Search over biaxial strain in the (110) plane for a target volume per atom of GaAl3N4 (P-4m2)

Calculations with PBEsol in ABINIT were used to find at which biaxial strain in the (110) plane the volume per atom of GaAl3N4 (P-4m2) came to 10.75 Å³, within 0.02 Å³. The settings open to the runs were limited to -3.6, -2.4, -1.2 and 0 %.

The search began at -1.2 %, which gave 10.64 Å³. The value so far was too low. Since stretching a crystal usually gives it more volume, the next run used 0 %, which gave 10.76 Å³. Since this lay within the tolerance, the search was complete. Between the runs, interpolation gave about -0.10 % as the setting for exactly 10.75 Å³.